We look for a band gap of 2.9 eV, within 0.1 eV, among 8 crystals of two elements. Each candidate is calculated separately. The method is HSE06@PBE, the program GPAW. The crystal structures were relaxed beforehand with PBE+D3(BJ). The table gives the known mean atomic mass of each candidate.

```
candidate       mean atomic mass (u)
NaI (I4_1/amd)                    75
As2Te3 (C2/m)                    107
GeO2 (rutile)                     35
SnO (Cmc2_1)                      67
BiI3 (P-3)                       147
PtO2 (P6_3mc)                     76
TeI2 (rutile)                    127
SiS2 (Ibam)                       31
```

Earlier results for crystals of two elements show a pattern. Those with a higher mean atomic mass mostly have a smaller band gap. We use this to choose the next candidate. The first candidate is GeO2. Its band gap comes out as 3.2 eV. The result is too high. A crystal with a higher mean atomic mass should help. We choose NaI, at 75 u, and get 3.5 eV. The rule of thumb did not work for NaI. Its result lies further from the target. The mean atomic mass is only part of the story. We go on. A higher mean atomic mass should lower the result, so we calculate As2Te3, with 107 u, and find 0.5 eV. The straight line through the last two results reaches the target at a mean atomic mass of about 81 u, and PtO2 (76 u) is closest among those left. It gives 2.8 eV. With this crystal the search is complete.